Search over 12 crystals with the Heusler structure. Target elastic constant C12: 81.15 GPa within 6.00 GPa. Each candidate is a separate PBE calculation in Quantum ESPRESSO. Known formation energies from earlier calculations, listed by candidate:

```json
[
  {"candidate": "SrLa2In", "formation energy (eV/atom)": -0.12},
  {"candidate": "TiBeCo2", "formation energy (eV/atom)": -0.41},
  {"candidate": "Sr2LaIn", "formation energy (eV/atom)": 0.03},
  {"candidate": "TiNbRu2", "formation energy (eV/atom)": -0.47},
  {"candidate": "LiIn2Ru", "formation energy (eV/atom)": -0.13},
  {"candidate": "LiIn2Pd", "formation energy (eV/atom)": -0.45},
  {"candidate": "Hf2NiRu", "formation energy (eV/atom)": -0.55},
  {"candidate": "LiIn2Ir", "formation energy (eV/atom)": -0.31},
  {"candidate": "TiTaRu2", "formation energy (eV/atom)": -0.54},
  {"candidate": "LiIn2Pt", "formation energy (eV/atom)": -0.50},
  {"candidate": "ZrCu2Au", "formation energy (eV/atom)": -0.29},
  {"candidate": "LiIn2Rh", "formation energy (eV/atom)": -0.42}
]
```

Earlier results for crystals with the Heusler structure show a trend. Those with a higher formation energy mostly have a lower elastic constant C12. This guides the choice of the next candidate. Sr2LaIn is calculated first. It gives 25.03 GPa. Too low. So the next pick has a lower formation energy. LiIn2Ru, with -0.13 eV/atom, gives 81.57 GPa. This crystal fits. The search is complete after two runs.